Search for a target longitudinal speed of sound among crystals that contain scandium

The question is which of 13 crystals that contain scandium has a longitudinal speed of sound of 4.247 km/s, within 0.100 km/s. The longitudinal speed of sound is calculated for one candidate at a time with MACE-MPA-0 in MACE. The candidates are listed below together with their mean atomic mass, which is known in advance.

| candidate | mean atomic mass (u) |
|---|---|
| Sc4InN5 (I4/m) | 36.47 |
| Lu2ScGaS6 (P-6m2) | 65.70 |
| ScRuBi2O6 (R3) | 66.00 |
| LaScAl2O6 (P-3m1) | 33.38 |
| Y2ScNbO7 (Cm) | 38.88 |
| ScFeO3 (R32) | 29.76 |
| Sc2AlIn2N5 (R3m) | 41.66 |
| YSc2BiO6 (P-3m1) | 48.38 |
| LuScAl2O6 (R3) | 36.99 |
| ScAl2GaO6 (Cm) | 26.46 |
| La3ScO6 (R3) | 55.77 |
| ScCo3C (Pm-3m) | 46.75 |
| LuSc2N3 (Immm) | 51.15 |

In earlier results for crystals that contain scandium, the mean atomic masses and longitudinal speeds of sound mostly move in opposite directions: a higher mean atomic mass goes with a lower longitudinal speed of sound. The search draws on this.

The first calculation concerns La3ScO6. Its longitudinal speed of sound comes out at 5.423 km/s. This is above the target, so a crystal with a higher mean atomic mass is taken next. The choice is ScRuBi2O6, whose mean atomic mass is 66.00 u, and it gives 4.307 km/s. This satisfies the tolerance, so the crystal is the one sought. The search required two runs in total.